## Selecting from crystals of space group P1 that contain sulfur by Debye temperature

Task: find which of 14 crystals of space group P1 that contain sulfur had a Debye temperature of 292 K, within 6 K. The Debye temperature was calculated with PET-OMat-S in UPET, one candidate at a time.

Values of volume per atom from earlier calculations, one per candidate:

```
candidate      volume per atom (Å³)
In4TeSeS4                      25.3
Li6Sb2SeS5                     21.2
AlGaIn2Se3S3                   22.4
Ba4SnPb3S8                     31.8
Fe4SbAs3S4                     15.0
Hf2Sn2TeSe4S3                  34.4
AlGaIn2SeS5                    21.1
Zn3Cd2HgS6                     23.1
Zn2CdHgS4                      23.2
Ba4Sn3PbS8                     31.3
AlGaIn2Se4S2                   22.9
Hg4TeSeS2                      30.3
MgZnCd2Te3S                    31.2
Cd4TeSe2S                      30.4
```

Earlier results for crystals of space group P1 that contain sulfur showed that those with a larger volume per atom mostly had a lower Debye temperature. This guided the choice of candidates.

Run 1 was on Hf2Sn2TeSe4S3. The Debye temperature came to 112 K.

To bring the value up toward the target, a smaller volume per atom was tried: In4TeSeS4, at 25.3 Å³, which gave 196 K.

The last result was below the target. Next was AlGaIn2SeS5, chosen for its smaller volume per atom of 21.1 Å³, and it gave 288 K.

That matched the target of 292 K within the tolerance, and the search among crystals stopped here.